Goal: find which of 12 crystals that contain phosphorus comes to a formation energy of -0.85 eV/atom, within 0.04 eV/atom. I ran PBE in SIESTA 5.4.2, one candidate after another.

From earlier calculations I have the volume per atom for every candidate:

```
candidate	volume per atom (Å³)
Al3AsPN (P3m1)	18.226
In3As2P (C2)	28.830
TaNb2VAs2P2 (Pmm2)	16.357
CdP2 (Pa-3)	21.881
Mn2PBr (R3m)	25.133
TiP (rock salt)	15.625
BiSb3PClO4 (Cm)	18.630
CdP2 (I4_122)	23.099
Al5GaAs3P3 (Cm)	22.461
Ta2Nb3P5 (P-6m2)	16.041
Ga2AsP (R3m)	22.653
MgIrP2 (R3m)	21.166
```

Among crystals that contain phosphorus, a larger volume per atom has mostly gone with a higher formation energy in earlier results, so I let that guide which candidate to try.

The search starts at Al5GaAs3P3, whose formation energy is -0.53 eV/atom.

To bring the value down I chose BiSb3PClO4, with a smaller volume per atom (18.630 Å³). It gives -0.85 eV/atom.

This is the crystal I was looking for, so the search ends here.